Searching for a wanted minimum direct gap across crystals that contain germanium

Among 10 crystals that contain germanium, we look for one whose minimum direct gap comes to 0.9 eV, allowing 0.2 eV either way. We calculate the minimum direct gap with PBE0@PBE in GPAW, one crystal at a time. These calculations did not relax the structures themselves. The structures had already been relaxed with r2SCAN.

To guide the search, we can use the mean atomic mass, which is known for all candidates. Here it is:

```
candidate   structure  mean atomic mass (u)
SiGe3O8            P2                    31
Si3GeO8            P3                    24
CdGe2SnN4          Cm                    54
Zn4Si3GeN8         P1                    33
GeSnSeS           R3m                    76
CaGaGeH          P3m1                    46
ZrSi2GeO8          C2                    29
ZnGeP2          I-42d                    50
SiGe            P-3m1                    50
Si2GeSnS8          P3                    42
```

When we choose among the candidates, a pattern from earlier results helps. In crystals that contain germanium, those with a higher mean atomic mass mostly have a smaller minimum direct gap.

First we take SiGe, for which the minimum direct gap is 1.3 eV.

To bring the value down, a crystal with a higher mean atomic mass is needed. CdGe2SnN4, with a mean atomic mass of 54 u, gives 2.2 eV.

Against our expectation, CdGe2SnN4 lands further from the target. This reminds us that the mean atomic mass is not the whole story. We carry on with the search. Since the value exceeds the target, the next candidate should have a higher mean atomic mass. The calculation for GeSnSeS, whose mean atomic mass is 76 u, gives 0.9 eV.

That is within the tolerance, which means we have found the crystal we wanted.